Which of 13 crystals of space group R3 has a formation energy of −1.3403 eV/atom, within 0.1000 eV/atom? The formation energy is determined for one candidate at a time with Quantum ESPRESSO using PBE. The volume per atom of each candidate is known from earlier calculations and is listed in the following table.

<table>
<tr><th>candidate</th><th>volume per atom (Å³)</th></tr>
<tr><td>MgZnSiGeO6</td><td>9.7</td></tr>
<tr><td>TaV2MoS6</td><td>17.0</td></tr>
<tr><td>Ti2ZnNiO6</td><td>10.4</td></tr>
<tr><td>KNiP3O9</td><td>15.2</td></tr>
<tr><td>Si3Sn</td><td>23.8</td></tr>
<tr><td>NaLiTa2S6</td><td>20.6</td></tr>
<tr><td>Sc2AlInO6</td><td>11.3</td></tr>
<tr><td>Ti2MnCdO6</td><td>11.5</td></tr>
<tr><td>AlIn6Sb7</td><td>35.5</td></tr>
<tr><td>Sc2CrFeO6</td><td>10.9</td></tr>
<tr><td>InCuSn2O6</td><td>12.9</td></tr>
<tr><td>Zr6PC2N</td><td>16.4</td></tr>
<tr><td>Mg2GeSnO6</td><td>10.9</td></tr>
</table>

Earlier results for crystals of space group R3 show that those with a larger volume per atom mostly have a higher formation energy, and this trend guided the choice of candidates.

The first candidate is Sc2AlInO6, whose formation energy comes out as −2.8434 eV/atom. As the result falls short of the target, the search turns to a crystal with a larger volume per atom, namely Si3Sn (23.8 Å³), and obtains 0.1148 eV/atom. The linear estimate points to a volume per atom of about 17.7 Å³, and among the crystals still available TaV2MoS6, at 17.0 Å³, lies closest. It gives −0.8556 eV/atom. Drawing a straight line through the two most recent results places the target at a volume per atom of roughly 13.6 Å³, which leads to InCuSn2O6 (12.9 Å³) and a result of −1.3238 eV/atom. As this result meets the target within the tolerance, this crystal is the one being looked for, and the search was complete after four runs.